### Band gap of GaN (wurtzite) as a function of isotropic strain

Task: find the isotropic strain that brings the band gap of GaN (wurtzite) to 1.40 eV (tolerance 0.03 eV). Method: PBEsol, program: the unnamed code. Admissible settings: 0, +0.6, +1.2, +1.8, +2.4 and +3 %. No intermediate values can be computed.

The first run, at 0 %, gives 1.88 eV.
The first run, made at the end of the available range, gave too high a value. This leaves the settings on one side only. Of these, +1.8 % is next, and it yields 1.52 eV.
A line through the last two points meets the target at about +2.40 %. The run at +2.4 %, the nearest setting, yields 1.41 eV.
The tolerance is met, so no further run is needed.

The complete sequence of runs is given in the following table.

| strain (%) | band gap (eV) |
|---|---|
| 0 | 1.88 |
| 1.8 | 1.52 |
| 2.4 | 1.41 |